# Reaching a chosen volume per atom in LuTiClO3 (C2/m) by adjusting the biaxial strain in the (010) plane

For LuTiClO3 (C2/m), the biaxial strain in the (010) plane giving a volume per atom of 14.212 Å³ within 0.030 Å³ is sought through PET-MAD-S 1.6 calculations in UPET. Within this study, simulations are restricted to -1.6, -0.8, 0, +0.8 and +1.6 %.

We start at 0 % and obtain 14.478 Å³. Because stretching a crystal usually gives it more volume, a result that is too high points to −1.6 % as the next setting. This run gives 14.191 Å³. Agreement with the target of 14.212 Å³ is within the tolerance, which concludes the search after two runs. Between the runs, interpolation puts exactly 14.212 Å³ at approximately −1.483 %.